The aim is to find the thickness of a film with (11-20) faces at which MgZnCd2S4 (P3m1) has a minimum direct gap of 2.754 eV, to within 0.030 eV. Calculations use PBEsol in the unnamed code. We can run the calculation at 4, 6, 8 and 10 Å, but not at any other setting.

The search begins at 10 Å, which gives 2.077 eV. Run one was made at the edge of the available settings. Its value was too low, which leaves settings on one side only. Setting 8 Å comes next and gives 2.232 eV. The last step went the right way but not far enough, so we continue to 6 Å. It gives 2.358 eV. The change was in the right direction but too small. The next run, at 4 Å, yields 2.775 eV. This is within the tolerance, so the search stops here.

All runs so far are collected below in the order they were carried out.

| thickness (Å) | minimum direct gap (eV) |
|---|---|
| 10 | 2.077 |
| 8 | 2.232 |
| 6 | 2.358 |
| 4 | 2.775 |